Maximum zone-centre phonon frequency without LO shift of Si3Ge4Sn (Amm2) as a function of biaxial strain in the (001) plane

For Si3Ge4Sn (Amm2), which biaxial strain in the (001) plane gives a maximum zone-centre phonon frequency without LO shift of 338.4 cm⁻¹? Within 0.8 cm⁻¹ is close enough. Calculations with GFN1-xTB in tblite 0.8.0 will tell. The available settings are -3, -2, -1 and 0 %. No others can be run.

A first calculation at −2 % gives 349.7 cm⁻¹.

That is too high. A second point is needed to see the trend. At 0 % the value is 338.4 cm⁻¹.

This is within the tolerance, so the search ends.